The aim is a volume per atom of 11.730 Å³ for Sc2GaInN4 (I4/mmm), with a tolerance of 0.030 Å³. The required biaxial strain in the (001) plane is located by a series of MACE-MPA-0 calculations in MACE 0.3.16. The settings considered here are restricted to -1.5, 0, +1.5 and +3 %.

The search is begun at 0 %, where 11.510 Å³ is found. It is known that stretching a crystal usually gives it more volume. With the current value too low, the calculation was therefore repeated at +3 %, which yielded 11.948 Å³. From a straight line through the two most recent results, the target is expected at about +1.5 %. The run is made at +1.5 %, the nearest available setting, and gives 11.724 Å³. With this value, the target of 11.730 Å³ is met within the tolerance, so the search was ended after three runs.